## K3TeF (Pm-3m): matching a target band gap by varying the biaxial strain in the (001) plane

The task was to set the biaxial strain in the (001) plane so that K3TeF (Pm-3m) had a band gap of 2.39 eV, within 0.02 eV. Calculations with PBE+D3(BJ) in CP2K answered it. The answer had to come from runs at -2.4, -1.2, 0, +1.2 and +2.4 %. Those were the only settings allowed.

The search began at 0 %, which gave 2.52 eV.
This was too high. With one run only, the direction was unknown. A run at +2.4 % gave 2.27 eV.
A linear estimate put the target at about +1.2 %. The next run used +1.2 %, the nearest setting. Result: 2.39 eV.
The target was 2.39 eV, and this result fell within the tolerance. The search ended.